Tuning the band gap of TaVO5 (P2/m) by pressure

This page records a search for the pressure that brings the band gap of TaVO5 (P2/m) to 0.53 eV (tolerance 0.01 eV), using vdW-DF-cx as implemented in SIESTA. The setting may take the values 0, 2.5, 5 and 10 GPa and no others.

The value obtained at 0 GPa, the starting point, is 0.56 eV. The value from the first run, taken at an end of the range, was too high. Since the search cannot go further in that direction, it proceeds to 5 GPa, where the value is 0.53 eV. As this lies within the tolerance around the target value, 0.53 eV, the search stops here after two runs.